**Finding the right pressure for the volume per atom of CrW3O12 (Cm)**

We looked for the pressure that brings the volume per atom of CrW3O12 (Cm) to 12.65 Å³, with a tolerance of 0.07 Å³, using r2SCAN in VASP. The runs were limited to 0, 5, 10, 15 and 20 GPa, so no other settings were available to us.

The run at 10 GPa comes out at 12.96 Å³. So far the value is too high. We know that pressure lowers the volume per atom, so the next step was 20 GPa, which gave 12.41 Å³.

A straight line through the last two runs reaches the target at about 15.6 GPa. The nearest setting we can use is 15 GPa, and it gives 12.67 Å³. That is within the tolerance, so the search stops here.